For CdHgS2 (P3m1), the question was at which biaxial strain in the (10-10) plane its maximum zone-centre phonon frequency without LO shift would equal 294.8 cm⁻¹, to within 0.5 cm⁻¹. Runs with PBEsol in VASP were made to answer it. Runs could be performed only at -3.6, -2.4, -1.2 and 0 %.

The first run, at 0 %, gave 291.0 cm⁻¹. Since the first run was at the limit of the range and gave too low a value, every remaining candidate lay on one side of it. The following run used −2.4 % and returned 298.4 cm⁻¹.

A straight line through the last two runs reached the target at about −1.2 %. The nearest available setting was −1.2 %, which gave 295.1 cm⁻¹. This met the target within the tolerance, which concluded the search.

For reference, the runs were gathered in the following table in chronological order.

| strain (%) | max. phonon at Γ, no LO shift (cm⁻¹) |
|---|---|
| 0 | 291.0 |
| −2.4 | 298.4 |
| −1.2 | 295.1 |